The question is which of 12 crystals of space group P6_3/mmc reaches a volume per atom of 30.63 Å³, with a tolerance of 0.80 Å³. Candidates are calculated individually with PBEsol in the unnamed code.

For each candidate, the mean atomic mass is available in advance:

| candidate | mean atomic mass (u) |
|---|---|
| Cr | 52.00 |
| Yb | 173.05 |
| Hf2SnC | 121.93 |
| GaO | 42.86 |
| ScAl3C3 | 23.13 |
| Sc3Al | 40.46 |
| Cs | 132.91 |
| Pb | 207.20 |
| Y | 88.91 |
| Rh | 102.91 |
| CuScO2 | 35.12 |
| Nb2BS | 57.17 |

Earlier results for crystals of space group P6_3/mmc show that those with a higher mean atomic mass mostly have a larger volume per atom. This guides the choice of the next candidate.

1. The first candidate is Cr, with a volume per atom of 11.47 Å³.
2. The result is too low, so the next candidate has a higher mean atomic mass: Y, at 88.91 u. It gives 30.86 Å³.

Y meets the target with 30.86 Å³, after two runs in total.